**Identification of a crystal with a specified effective electron mass among crystals of space group Cm**

The aim is to identify which of 12 crystals of space group Cm has an effective electron mass of 0.43 mₑ, within 0.01 mₑ. The effective electron mass is calculated for one candidate at a time with PBEsol in VASP 6.6.1.

For each candidate, the band gap has been obtained in earlier calculations. These values are listed here.

| candidate | band gap (eV) |
|---|---|
| Zn3HgS4 | 1.131 |
| MnCdSeS | 0.869 |
| BePb4SeS4 | 0.668 |
| MgZnGeO4 | 1.427 |
| ZnCd3Se3S | 0.576 |
| Al7GaN8 | 3.761 |
| ZnCdSi2O6 | 1.391 |
| Al4In8SbAsP10 | 0.656 |
| ZnCd6S7 | 1.086 |
| Al3In2SbAs4 | 0.653 |
| Na3LiC2O6 | 3.905 |
| Lu2SiGeO7 | 4.193 |

For crystals of space group Cm, earlier results indicate that the effective electron mass is mostly larger where the band gap is larger. The candidates are chosen on this basis. A first calculation for Zn3HgS4 gave an effective electron mass of 0.13 mₑ. As the last result is too low, Al7GaN8, with a larger band gap (3.761 eV), was calculated next and gave 0.29 mₑ. To bring the value up, the next pick had a larger band gap. It was Lu2SiGeO7, whose band gap was 4.193 eV, and the result was 0.43 mₑ. The target of 0.43 mₑ is thereby met within the tolerance, and this crystal is identified as the one sought.